At what biaxial strain in the (0001) plane does the density of ZrHfTe2Se2 (P-3m1) reach 6.97 g/cm³, to within 0.02 g/cm³? This question is addressed here by calculations with r2SCAN+D3(BJ) in GPAW. The set of settings at which calculations were possible is limited to -1.5, 0, +1.5 and +3 %.

At 0 %, the initial run yields 6.79 g/cm³.
The value obtained so far is too low. Since stretching a crystal usually lowers its density, the next run uses −1.5 %, which gives 6.96 g/cm³.
With this result inside the tolerance, the search is complete after two runs.